Screening films with (0001) faces that contain nitrogen by ionisation energy

The aim is to find, among 10 films with (0001) faces that contain nitrogen, a crystal whose ionisation energy comes to 6.007 eV within 0.090 eV. The ionisation energy of one candidate at a time is calculated with PBE in VASP 6.6.1.

Earlier calculations give the mean nearest-neighbour distance of each candidate, and these values are listed in the following table.

| candidate | crystal structure | film | mean nearest-neighbour distance (Å) |
|---|---|---|---|
| Ge15P2N18(0001) | – | 8 Å, P at the surface | 1.8396 |
| AlN(0001) | P6_3/mmc | 10.5 Å | 1.9133 |
| Al5Ga2N7(0001) | – | 15 Å, Ga at the surface | 1.9143 |
| Si3N4(0001) | P6_3/m | 5.9 Å | 1.6689 |
| Ge15Sb2N18(0001) | – | 8 Å, Sb at the surface | 1.9277 |
| Al5In2N7(0001) | – | 15 Å, In at the surface | 1.9337 |
| Sc2Al5N7(0001) | – | 15 Å, Sc at the surface | 1.9145 |
| Ge15As2N18(0001) | – | 8 Å, As at the surface | 1.8478 |
| Sn3N4(0001) | P6_3/m | 6.9 Å | 2.0162 |
| Ge3N4(0001) | P6_3/m | 7.8 Å | 1.8113 |

Earlier results for films with (0001) faces that contain nitrogen show that those with a larger mean nearest-neighbour distance mostly have a lower ionisation energy, and this guided the choice of candidates.

1. The first candidate is Ge15P2N18(0001), which gives 5.726 eV.
2. The value falls short, so Ge3N4(0001) is calculated next, as its mean nearest-neighbour distance of 1.8113 Å is smaller. This gives 5.950 eV.

This crystal is the one that was looked for, and the search stopped here.